The question was at which biaxial strain in the (0001) plane the effective hole mass of Na5BrCl4 (R-3m) reached 1.13 mₑ, within 0.01 mₑ. I answered it with calculations using PBEsol in VASP 6.6.1. I was limited to runs at -2.4, -1.2, 0, +1.2 and +2.4 %, so no intermediate settings were tried.

I started at 0 %, which gave 1.17 mₑ. Too high, and one point was not enough to know the direction. A second run at +1.2 % gave 1.24 mₑ. From a linear estimate based on the last two runs, the target lay at about -0.7 %. I used -1.2 %, the nearest setting available, and got 1.11 mₑ. Neither -1.2 % nor 0 % gave a result within the tolerance, although these two neighbouring settings straddled 1.13 mₑ. Interpolating linearly between them gave about -0.8 %. Of the two, -1.2 % came closest with 1.11 mₑ.